There are 9 point defects in crystals that contain lead to choose from. We look for one with a maximum gap near the Fermi level of 0.55 eV, within 0.06 eV, calculating one candidate at a time with PBEsol in the unnamed code. For each candidate, the change in volume per atom is already known from previous calculations. The table below shows these values.

| candidate | crystal structure | defect | change in volume (%) |
|---|---|---|---|
| BaSn2PbO6 | Amm2 | 8.33% F | 5.2 |
| Pb3Se2S | Immm | Al-doped, cell of 30 atoms | -2.0 |
| KNaLi6Pb2O8 | P1 | Mg-doped, cell of 36 atoms | 2.4 |
| Ti3PbO8 | Cmmm | Sc-doped, cell of 48 atoms | -0.9 |
| Pb6Te2Se3S | C2/m | 11.1% Cl | 0.4 |
| CaHf2PbO6 | Imm2 | Sr-doped, cell of 40 atoms | 0.8 |
| MgPb5Se4S2 | C2/m | Sn-doped, cell of 48 atoms | -0.2 |
| PbTiO3 | P4mm | Sr-doped, cell of 40 atoms | 9.2 |
| Pb2SeS | R-3m | In-doped, cell of 28 atoms | -1.2 |

For point defects in crystals that contain lead, previous results link the two properties. A larger change in volume per atom usually comes with a larger maximum gap near the Fermi level. This guides the choice.

The search starts with Mg-doped KNaLi6Pb2O8. The result is 1.75 eV. Since the value is too high, the next candidate should have a smaller change in volume per atom. For Al-doped Pb3Se2S (-2.0 %), the result is 0.31 eV. The last two results define a straight line. It reaches the target at a change in volume per atom of roughly -1.3 %, so In-doped Pb2SeS, at -1.2 %, is next. Its value is 0.52 eV. With this result the target is met within the tolerance. This crystal is the answer, and the search took three runs.